The target is an effective electron mass of 0.156 mₑ, with a tolerance of 0.020 mₑ. The candidates are 13 crystals that contain oxygen. The effective electron mass comes from PBE calculations in GPAW 26.7.0, one crystal at a time. The geometries used here come from an earlier relaxation with PBEsol.

For each candidate, the band gap is known from earlier calculations. The values follow.

| candidate | band gap (eV) |
|---|---|
| AlIn3O6 (Cm) | 1.20 |
| SnO2 (P4_2/nmc) | 0.99 |
| MgZn4CdO6 (P3) | 0.93 |
| Ba3Sn4PbO12 (Pmm2) | 1.36 |
| HfSiGe2O8 (Pmmm) | 1.60 |
| Si2GeO6 (C2) | 4.80 |
| AlNO4 (P2_1) | 5.59 |
| LuAlO3 (P-3m1) | 3.18 |
| MgGeO3 (R32) | 2.93 |
| BaSrHfTiO6 (Pmm2) | 2.56 |
| CsLiTaNbO6 (R3m) | 2.77 |
| ScAl2InO6 (R3) | 3.54 |
| HfGeSn2O8 (Pm) | 1.74 |

Earlier data on crystals that contain oxygen link the band gap to the effective electron mass. A larger band gap there mostly means a larger effective electron mass. This directs the search.

LuAlO3 is calculated first. It gives 0.371 mₑ. This is too high. A crystal with a smaller band gap is next: HfGeSn2O8, with 1.74 eV. It gives 0.333 mₑ. Too high. MgZn4CdO6 is chosen next for its smaller band gap of 0.93 eV. The result is 0.170 mₑ. This crystal is the match. The search took three runs.